Task: find the biaxial strain in the (10-10) plane that brings the minimum direct gap of Li3N (P6/mmm) to 1.116 eV (tolerance 0.020 eV). Method: PW91, program: PySCF. Before these calculations, the structures were relaxed with PBEsol. Admissible settings: -3, -1.5, 0, +1.5 and +3 %. No intermediate values can be computed.

The first run, at +1.5 %, gives 1.239 eV.

The value lies above the target. With only one run, the direction is unknown, so 0 % is tried next. It yields 1.357 eV.

Fitting a straight line to the last two runs gives roughly +3.1 %. The closest setting is +3 %, where the value is 1.125 eV.

The result lies within the tolerance, and the search stops here, after three runs.

The following table gives all runs in chronological order.

| strain (%) | minimum direct gap (eV) |
|---|---|
| 1.5 | 1.239 |
| 0 | 1.357 |
| 3 | 1.125 |